Using FLEUR with LDA, runs at several values of the strain along [0001] under uniaxial stress are made until the minimum direct gap of Ga3AlN4 (P3m1) is within 0.01 eV of 2.43 eV. The crystal structures were relaxed with PBEsol before these calculations. Runs are available only at the following settings: -1.6, -0.8, 0, +0.8 and +1.6 %.

Starting at −1.6 %, the calculation gives 2.47 eV. Since the first value, taken at one end of the available settings, was too high, the remaining candidates all lie on a single side. Next comes 0 %, and it gives 2.36 eV. Drawing a straight line through the last two results puts the target near −1.02 %. The closest setting on offer is −0.8 %, and it gives 2.43 eV. The result lies within the tolerance, and the search is finished.